## Target in-plane stress of WMoSe4 (P-6m2) by varying the biaxial strain in the (0001) plane

Using VASP and rev-vdW-DF2, we sought the biaxial strain in the (0001) plane at which the in-plane stress of WMoSe4 (P-6m2) comes to -4.82 GPa, with a tolerance of 0.40 GPa. We can run at -2, -1, +1 and +2 % and at no other setting.

The first run, at -1 %, gives -2.29 GPa. With the value too high and given that more stretching needs more tensile stress, the search continues at -2 %: -4.74 GPa. This lies close enough to the target of -4.82 GPa, and the search is complete after two runs.